# Films with (11-20) faces that contain arsenic: crystal with a given electron affinity

Question: which of the 15 films with (11-20) faces that contain arsenic has an electron affinity of 3.869 eV, within 0.040 eV? The electron affinity is calculated with PBEsol in GPAW with local orbitals, one candidate at a time. For each candidate, the band gap is already available from earlier calculations:

```
candidate	crystal structure	film	band gap (eV)
GaAlAs2(11-20)	P3m1	6.0 Å	0.836
GaInBiAs(11-20)	R3m	11.0 Å	0.372
Ga2InAs3(11-20)	P3m1	8.2 Å	1.050
AlGaSbAs(11-20)	R3m	8.3 Å	0.808
AsP(11-20)	R3m	5.4 Å	0.280
Zn2Si2Sb2AsP(11-20)	–	8 Å, P at the surface	0.398
GaInSbAs(11-20)	P3m1	6.4 Å	0.365
Zn2Si2BiSb2As(11-20)	–	8 Å, Bi at the surface	0.158
AlGa2BAs4(11-20)	P3m1	3.8 Å	1.364
AlInSbAs(11-20)	P3m1	13.0 Å	0.809
In2SbAs(11-20)	P3m1	8.9 Å	1.056
Ga2SbAs(11-20)	R3m	8.3 Å	0.804
Zn2AsI(11-20)	P3m1	6.2 Å	1.793
AlIn2SbAs2(11-20)	P3m1	4.3 Å	1.538
ZnSiSbAs(11-20)	–	8 Å, As at the surface	0.317
```

Earlier results for films with (11-20) faces that contain arsenic show that those with a larger band gap mostly have a smaller electron affinity. This guides the choice among the candidates. First, Zn2Si2BiSb2As(11-20). Result: 4.183 eV. Too high, so a crystal with a larger band gap is next: Zn2Si2Sb2AsP(11-20), with band gap 0.398 eV. It gives 4.532 eV. The result for Zn2Si2Sb2AsP(11-20) moved away from the target, against the rule of thumb. So band gap is not all that counts. The search continues. Since the last result is too high, the next candidate has a larger band gap: AlGa2BAs4(11-20), at 1.364 eV, giving 3.804 eV. Below the target, so the choice moves to a smaller band gap. In2SbAs(11-20) (1.056 eV) gives 3.774 eV. Result for In2SbAs(11-20): further from the target, against expectation from band gap. The search continues nonetheless. Since the last result is too low, the next candidate has a smaller band gap: GaAlAs2(11-20), at 0.836 eV, giving 4.485 eV. A straight line through the last two results puts the target at a band gap of about 1.027 eV. Nearest among those left: Ga2InAs3(11-20) (1.050 eV), which gives 3.857 eV. This crystal is the one sought, and the search ends.